## Picking one of the crystals of space group P4/mmm that contain sulfur by its linear thermal expansion coefficient at 300 K

Which of 11 crystals of space group P4/mmm that contain sulfur has a linear thermal expansion coefficient at 300 K of 18.5 ×10⁻⁶/K, within 0.6 ×10⁻⁶/K? The linear thermal expansion coefficient at 300 K is computed one candidate at a time with PET-OMAD-S in UPET. Here are the candidates with their shear modulus, taken from earlier calculations:

\begin{tabular}{lr}
\hline
candidate & shear modulus (GPa) \\
\hline
LaPbS2 & 19.4 \\
Sr2SeS & 29.4 \\
RbCu4S3 & 18.6 \\
KCu4S3 & 17.4 \\
Cd3SnS4 & 31.4 \\
BaCaS2 & 30.1 \\
Sc2SeS & 48.8 \\
Sr2TeS & 26.3 \\
Y2PS & 52.8 \\
Ca2TeS & 30.6 \\
Ba2TeS & 19.8 \\
\hline
\end{tabular}

The choice uses a trend from earlier results for crystals of space group P4/mmm that contain sulfur: where the shear modulus is higher, the linear thermal expansion coefficient at 300 K is mostly smaller.

1. Y2PS goes first and gives a linear thermal expansion coefficient at 300 K of 8.0 ×10⁻⁶/K.
2. Fell short. Next, Cd3SnS4, whose shear modulus is lower at 31.4 GPa, gives 18.3 ×10⁻⁶/K.

It matches 18.5 ×10⁻⁶/K, which ends the search after two runs.